Among 9 crystals of space group R-3m, one with an effective electron mass of 0.595 mₑ is sought. The tolerance is 0.007 mₑ. Candidates are calculated one after another with LDA in Quantum ESPRESSO. Before these calculations, all structures were relaxed with PBEsol.

For each candidate, the band gap is already known from previous calculations. The table collects these values.

```
candidate,band gap (eV)
CdPbS2,0.65
LiAg3H4F8,1.61
SrCN2,2.95
Ba2IN,0.98
ScGaN2,1.34
Li4NCl,1.67
KLaSe2,2.11
RbLaSe2,2.10
NaLaSe2,2.01
```

For crystals of space group R-3m, earlier results link band gap and effective electron mass. A higher value of one mostly comes with a higher value of the other. The choice of candidates follows this.

Ba2IN is calculated first. It gives 0.522 mₑ. The result is too low. So the search turns to a larger band gap. The choice is ScGaN2, at 1.34 eV. Its result is 0.493 mₑ. The result for ScGaN2 moved away from the target, against the rule of thumb. So the band gap is not all that counts. The search goes on. Since the value is too low, we turn to RbLaSe2, with a larger band gap of 2.10 eV. The result is 0.587 mₑ. A linear estimate gives about 2.16 eV for the band gap. Among the remaining crystals, KLaSe2 at 2.11 eV is nearest. It gives 0.593 mₑ. This value is close enough to the target. No further crystal is checked.